Which of 12 crystals that contain titanium has a density of states near the Fermi level of 0.260 states/eV per atom, within 0.030 states/eV per atom, was determined by calculating the density of states near the Fermi level of the candidates one by one with PBEsol in CP2K 2026.2. Below, the mean nearest-neighbour distance known from earlier calculations is tabulated for each of the candidates.

```
candidate    structure  mean nearest-neighbour distance (Å)
Ti2SiGe           C222                                 2.51
ZrTiSi2Ge2        F222                                 2.65
Ca2TiNbO6       P4/mmm                                 2.10
Ba2TiNbO6       P4/mmm                                 2.18
TiWSi2Ge2         F222                                 2.55
TiAl2             Immm                                 2.77
Ti2AlGa           Pmmm                                 2.77
Sr2TiNbO6       P4/mmm                                 2.13
ZrTiW2Si4         Pmm2                                 2.59
TiNbSiGe          Pmmm                                 2.62
ZrTiMo2Si4        Pmm2                                 2.58
Ti3Mn       Cu3Au type                                 2.80
```

For crystals that contain titanium, earlier results indicate that the density of states near the Fermi level is mostly higher when the mean nearest-neighbour distance is larger. This relation was applied in selecting the candidates.

1. A value of 1.628 states/eV per atom was obtained for the first candidate, Ti3Mn.
2. The result lay above the target. Accordingly, a candidate with a smaller mean nearest-neighbour distance was selected, namely Ca2TiNbO6 (2.10 Å), which gave 0.193 states/eV per atom.
3. According to a linear estimate, the target corresponded to a mean nearest-neighbour distance of about 2.13 Å. The next candidate was Sr2TiNbO6 (2.13 Å), which gave 0.194 states/eV per atom.
4. Since the value fell short of the target, Ba2TiNbO6, with a larger mean nearest-neighbour distance of 2.18 Å, was calculated next, yielding 0.202 states/eV per atom.
5. A straight line through the last two results put the target at a mean nearest-neighbour distance of about 2.54 Å. Of the candidates left, TiWSi2Ge2 came nearest, at 2.55 Å, and gave 0.431 states/eV per atom.
6. As the value was too high, Ti2SiGe was taken next because of its smaller mean nearest-neighbour distance of 2.51 Å. A value of 0.389 states/eV per atom was obtained.

The search did not yield the wanted crystal. According to the rule followed and the results collected, its mean nearest-neighbour distance should lie between 2.18 Å and 2.51 Å. No candidate that remains untried has a mean nearest-neighbour distance in this interval. The closest result was obtained for Ba2TiNbO6, for which 0.202 states/eV per atom was computed.